Question: at which biaxial strain in the (100) plane does the in-plane stress of TiO2 (Pbcn) reach 1.81 GPa, within 0.40 GPa? Calculations with Buckingham in LAMMPS answer it. Runs can be made only at -1.5, -0.75, +0.75 and +1.5 %. Settings in between cannot be run.

The search begins at +1.5 %, with a result of 3.68 GPa. Because more stretching needs more tensile stress and the current value is too high, the next setting to try is -0.75 %. This yields -2.00 GPa. From the last two runs, a straight line puts the target at about +0.76 %. At +0.75 % the value is 1.88 GPa. The result is close enough to the target 1.81 GPa. No further run is needed.